## Locating the wanted elastic constant C33 among crystals of three elements

Task: find which of 9 crystals of three elements has an elastic constant C33 of 73 GPa, within 9 GPa. The elastic constant C33 is calculated for one candidate at a time with SevenNet-0 in SevenNet.

Earlier calculations give the volume per atom of each candidate:

| candidate | structure | volume per atom (Å³) |
|---|---|---|
| LaYO3 | P3m1 | 15.298 |
| AgPt2Ru | P3m1 | 15.732 |
| VFeC | P3m1 | 10.344 |
| CdHgS2 | P3m1 | 26.745 |
| MgHg7O8 | P3m1 | 17.602 |
| Rb3CuO2 | R-3c | 24.445 |
| BaTiTe3 | P6_3/mmc | 32.084 |
| HfVB2 | P4/mmm | 12.296 |
| Zn3Se2S | I-4m2 | 22.456 |

Among crystals of three elements, earlier results show that a larger volume per atom mostly goes with a lower elastic constant C33. This guides the choice of candidates.

First, MgHg7O8 is calculated. Its elastic constant C33 is 137 GPa.

Since the value is too high, the next candidate is Zn3Se2S, whose volume per atom is larger (22.456 Å³). Result: 81 GPa.

This is the crystal being looked for. The search ends after two runs.